Adjustment of pressure to meet a volume per atom specification for TiVMoN3 (P3m1)

To find the pressure that brings the volume per atom of TiVMoN3 (P3m1) to 9.04 Å³ (within 0.01 Å³), a series of PET-OMAD-S calculations was run in UPET. Only the following settings can be checked: 0, 1.5, 3, 4.5 and 6 GPa.

At 1.5 GPa, the starting point, the result is 9.13 Å³. So far the value is too high, and pressure lowers the volume per atom. On that basis 4.5 GPa is next. Outcome: 9.04 Å³. Since this is within tolerance, the search ends after two runs.